## Matching a wanted minimum direct gap among films that contain oxygen

I had 11 films that contain oxygen and wanted one with a minimum direct gap of 4.28 eV, give or take 0.10 eV. Using HSE06 in the unnamed plane-wave code, I calculated the minimum direct gap for one candidate after another.

Before choosing, it helps to look at the mean nearest-neighbour distance of the candidates, which earlier calculations have already supplied. The table below gathers them.

| candidate | crystal structure | film | mean nearest-neighbour distance (Å) |
|---|---|---|---|
| Sr2ScBiO6(11-20) | R-3 | 11.6 Å | 2.11 |
| ZnMoO4(110) | P2/c | 3.6 Å | 1.77 |
| TeO2(100) | P2_12_12_1 | 8.6 Å | 1.86 |
| AlCuO2(10-10) | P6_3/mmc | 9.9 Å | 1.85 |
| Ca2PtO4(100) | Pbam | 5.7 Å | 2.06 |
| CaWO4(101) | I4_1/a | 9.5 Å | 1.87 |
| TiZnO3(10-11) | R-3 | 12.5 Å | 1.86 |
| LaZnPO(100) | P4/nmm | 10.0 Å | 2.35 |
| Y2ZnNiO6(11-20) | R-3 | 8.1 Å | 1.93 |
| NbGaO4(001) | P2/c | 12.4 Å | 1.89 |
| MgTiO3(11-20) | R3c | 10.1 Å | 1.87 |

Earlier results offer a useful hint for films that contain oxygen. Those with a larger mean nearest-neighbour distance mostly have a smaller minimum direct gap, so I chose with that in mind.

I started with CaWO4(101), which gives 6.05 eV. That is too high, so next comes a crystal with a larger mean nearest-neighbour distance: Ca2PtO4(100), with 2.06 Å. It gives 1.52 eV. A linear estimate points to a mean nearest-neighbour distance of roughly 1.94 Å. Among the remaining crystals, Y2ZnNiO6(11-20) is closest at 1.93 Å, and its result is 2.02 eV. The value is too low, so the next candidate has a smaller mean nearest-neighbour distance: NbGaO4(001), at 1.89 Å, giving 4.30 eV. This crystal fits the target of 4.28 eV, and I stopped there after four runs.